We are given 12 crystals that contain tin and wish to find one whose minimum direct gap lies within 0.1 eV of 3.4 eV. The minimum direct gap is computed for a single candidate at a time, with WC in ABINIT 10.8.3. The crystal structures had been relaxed beforehand with r2SCAN.

For every candidate the mean atomic mass is known beforehand, as listed here.

```
candidate                  mean atomic mass (u)
Cs2SnCl6 (Fm-3m)                             66
HfSnO4 (P4/mmm)                              60
SnO2 (P6_222)                                50
HfPtSn2Se8 (C2/m)                           104
Sr3HfSnO7 (I4mm)                             56
Si3SnO8 (C2/m)                               28
K2SnCl6 (Fm-3m)                              46
Sr2HfSnO6 (Fm-3m)                            57
Sr2TiSnO6 (Fm-3m)                            44
HfSnO3 (cubic perovskite)                    69
Sr2TiSnO6 (P4/mmm)                           44
Sr2ZrSnO6 (Fm-3m)                            48
```

For crystals that contain tin, earlier results indicate that the minimum direct gap is mostly smaller where the mean atomic mass is higher. We let this steer the search.

1. We begin with Sr2TiSnO6 (P4/mmm), and its minimum direct gap is found to be 2.3 eV.
2. The result is below the target. The next candidate should have a lower mean atomic mass, and Si3SnO8, at 28 u, gives 3.4 eV.

With this result we have found the crystal sought, and the search ends.